### Solving for the biaxial strain in the (110) plane at which MnCo7 (P4/mmm) reaches a target density

Task: find the biaxial strain in the (110) plane that brings the density of MnCo7 (P4/mmm) to 8.841 g/cm³. The result may deviate by 0.020 g/cm³. We compute with MEAM in LAMMPS 22 Jul 2025. The available settings are -2, -1, 0, +1 and +2 %. No others can be used.

The first run is at 0 %. It gives 8.730 g/cm³. The value so far is too low. We know that stretching a crystal usually lowers its density. The next setting is therefore -2 %. It gives 8.947 g/cm³.

The linear estimate from the last two runs is about -1.0 %. We run the nearest setting, -1 %. The result is 8.837 g/cm³. This is close enough. The search is complete after three runs.